Using PBEsol in PySCF 2.15.1, we look for the biaxial strain in its plane at which SnSb2Te4 (single layer) reaches an electron affinity of 3.32 eV, allowing a deviation of 0.03 eV. The geometries entering these calculations come from an earlier relaxation with PBE. Runs exist for -1.2, 0, +1.2 and +2.4 % and for no other settings, so the question has to be answered on this grid.

We start at 0 % and obtain 3.52 eV. This value lies above the target. One run alone does not tell us in which direction to go, so we try +1.2 % next and obtain 3.71 eV. A straight line through the last two runs reaches the target at about -1.3 %. The nearest setting available is -1.2 %, which gives 3.31 eV. This agrees with the target within the tolerance, which concludes the search.